**Target volume per atom for Si2CO6 (C222): search over pressure**

The pressure is sought at which Si2CO6 (C222) has a volume per atom of 11.1 Å³, to within 0.1 Å³. The volume per atom is calculated with PBEsol using VASP. Calculations are available only at the following settings: 0, 2.5, 5 and 7.5 GPa.

Run 1 is made at 0 GPa and gives 11.6 Å³. It is known that pressure lowers the volume per atom. As the value was too high, the search moved to 5 GPa, and the result was 11.3 Å³.

From a straight line through the two latest runs, the target lies at about 8.3 GPa. The nearest setting available is 7.5 GPa. It gives 11.1 Å³. This lies within the tolerance of the target value, and the search ends here.